Candidates come from a set of 11 crystals that contain bismuth, and AM05 calculations in SIESTA give the band gap of each in turn until one reaches 2.892 eV, within 0.100 eV. All calculations use structures relaxed beforehand with r2SCAN.

For all candidates, the mean atomic mass is available beforehand, as listed below.

<table>
<tr><th>candidate</th><th>structure</th><th>mean atomic mass (u)</th></tr>
<tr><td>AlCu6Bi</td><td>Pmm2</td><td>77</td></tr>
<tr><td>SrTiBi2O6</td><td>R32</td><td>65</td></tr>
<tr><td>La2AlBiO6</td><td>P-6m2</td><td>61</td></tr>
<tr><td>Ba2SrCaLi4Bi4</td><td>C2/m</td><td>106</td></tr>
<tr><td>LaBiO3</td><td>P-3m1</td><td>79</td></tr>
<tr><td>LaAl2BiO6</td><td>P4/mmm</td><td>50</td></tr>
<tr><td>AlRuBi2O6</td><td>R-3m</td><td>64</td></tr>
<tr><td>AlBiO3</td><td>Imma</td><td>57</td></tr>
<tr><td>Sr2Mg3CdBi2Sb2</td><td>Cm</td><td>102</td></tr>
<tr><td>SrCd2BiSb</td><td>P3m1</td><td>129</td></tr>
<tr><td>Sr2MgCd3Bi2Sb2</td><td>Cm</td><td>120</td></tr>
</table>

For crystals that contain bismuth, earlier results indicate that the mean atomic mass and the band gap mostly move in opposite directions. The search therefore picks candidates by their mean atomic mass. The first candidate is SrTiBi2O6, with a band gap of 0.822 eV. Since the value is too low, the next choice is LaAl2BiO6, with a lower mean atomic mass of 50 u. The calculation returns 2.913 eV. That identifies the crystal in question, which ends the search after two runs.